# Finding the strain along [110] under uniaxial stress that gives CdCu2SiTe4 (I-42m) a target band gap

At which strain along [110] under uniaxial stress does the band gap of CdCu2SiTe4 (I-42m) reach 0.25 eV, within 0.01 eV? This is answered here by calculations with PBEsol in GPAW. For reference, the available settings are 0, +0.8, +1.6 and +2.4 %, and no others.

The search starts at +0.8 %, with a result of 0.35 eV. The value is above the target, and a single run cannot tell the direction, so we try +1.6 % next. The result is 0.31 eV. A linear estimate from the last two runs puts the target near +2.80 %. The closest setting that can be used is +2.4 %, and it gives 0.25 eV. The value is now close enough to 0.25 eV, and the search ends after three runs.